## Finding the biaxial strain in its plane that gives BN (single layer) a chosen mean nearest-neighbour distance

Our target is a mean nearest-neighbour distance of 1.4782 Å for BN (single layer), within 0.0020 Å. We vary the biaxial strain in its plane and calculate each setting with PW91 in Quantum ESPRESSO. We treat the settings as a discrete list: 0, +0.8, +1.6 and +2.4 %. A run at any value outside this list is not possible.

A first calculation at +2.4 % gives 1.4842 Å. The value so far is too high. Since stretching a crystal usually moves its atoms apart, we move to +0.8 %, which gives 1.4610 Å. We now know the target falls between +0.8 % and +2.4 %. At +1.6 % we obtain 1.4726 Å. The target, 1.4782 Å, lies between the results for +1.6 % and +2.4 %, but neither is within the tolerance. The closest is +1.6 %, with 1.4726 Å. A straight line between the two results reaches the target at about +1.99 %.